For Lu (hcp), the pressure is varied until the c-axis product of resistivity and mean free path lies within 0.02 ×10⁻¹⁶ Ω m² of 5.53 ×10⁻¹⁶ Ω m². The c-axis product of resistivity and mean free path at each setting is calculated with PBEsol in VASP. Runs are available only at 0, 2, 4 and 6 GPa.

A first calculation at 6 GPa yields 5.43 ×10⁻¹⁶ Ω m². The first result, obtained at the outermost setting, is under the target. All remaining settings therefore lie in one direction, and the next run, with 2 GPa, gives 5.67 ×10⁻¹⁶ Ω m².

From the last two runs, a straight line places the target at roughly 4.3 GPa, so the nearest available setting, 4 GPa, is run next and gives 5.54 ×10⁻¹⁶ Ω m². The search is complete after three runs, since this value is within the tolerance.

For reference, the runs are listed below in the order performed.

| pressure (GPa) | c-axis product of resistivity and mean free path (×10⁻¹⁶ Ω m²) |
|---|---|
| 6 | 5.43 |
| 2 | 5.67 |
| 4 | 5.54 |